We want the strain along [110] under uniaxial stress at which AlCoNi (I4mm) has a Fermi velocity of 1.78 ×10⁵ m/s, within 0.01 ×10⁵ m/s. The calculations for this are done with PBE in VASP. One practical point before we go on: calculations can be done only at -1.5, 0, +1.5 and +3 %.

The calculation at 0 % comes first and gives 1.82 ×10⁵ m/s.

That is too high, and one run alone does not tell us which way to go, so we make a second run at +3 %. It gives 1.89 ×10⁵ m/s.

With a straight line through the two latest results, we expect the target near -1.7 %. The nearest setting we have is -1.5 %, and there we get 1.78 ×10⁵ m/s.

That is close enough to the target of 1.78 ×10⁵ m/s, so the search stops here after three runs.